## A search over biaxial strain in the (110) plane for a target density of CdCu2SiTe4 (I-42m)

We want to find the biaxial strain in the (110) plane at which the density of CdCu2SiTe4 (I-42m) reaches 5.709 g/cm³, within 0.020 g/cm³. To answer this, we run calculations with r2SCAN in VASP. For this question, the available settings are -2.4, -1.2, 0, +1.2 and +2.4 %, and we cannot compute any values in between.

We start at 0 % and obtain 5.765 g/cm³. The current value is too high, and stretching a crystal usually lowers its density. The next setting is therefore +1.2 %. It returns 5.678 g/cm³. The target of 5.709 g/cm³ lies between the results for 0 % and +1.2 %, two neighbouring settings, but neither result falls within the tolerance. The closest is +1.2 %, with 5.678 g/cm³. A straight line between the two results reaches the target at about +0.8 %.